Target: a minimum direct gap of 2.69 eV for HfTiO4 (P2_12_12), within 0.01 eV. The setting varied is biaxial strain in the (001) plane, and each run uses PBE in GPAW. Calculations are restricted to -3, -2, -1 and 0 %, with no values in between.

The search starts at 0 %, which gives 2.64 eV. An extreme setting was tried first and gave too low a value. The remaining options all lie on one side, so -1 % comes next: 2.69 eV. This is within the tolerance, so the search ends.